**Which biaxial strain in the (100) plane gives Hf4CN3 (Cmmm) the wanted volume per atom**

The task was to set the biaxial strain in the (100) plane so that Hf4CN3 (Cmmm) had a volume per atom of 11.75 Å³, within 0.02 Å³. Calculations with PET-OMAD-S in UPET answered it. We could run the calculations at 0, +1, +2 and +3 % and at no other settings.

The search began at 0 %, which gave 11.58 Å³.
Stretching a crystal usually gives it more volume. The value so far was too low, so this fixed the side to search. We ran +1 % and obtained 11.74 Å³.
The result was close enough to the target of 11.75 Å³. The search ended after two runs.